This section follows a search for the strain along [001] under uniaxial stress that brings the mean nearest-neighbour distance of MgCdTe2 (P-4m2) to 2.798 Å, with a tolerance of 0.001 Å, based on PBEsol runs in VASP. Runs are available at -2.4, -1.2, 0, +1.2 and +2.4 % and at no other settings, which means the setting in question can only be one of these.

At 0 %, the first value obtained is 2.793 Å. It is known that stretching a crystal usually moves its atoms apart. With the current value too low, this pointed the search toward +1.2 %, and the run there gave 2.795 Å. A linear estimate from the last two results places the target near +3.0 %. The closest setting available is +2.4 %, where the value is 2.798 Å. This lies within the tolerance, so the search ends here after three runs.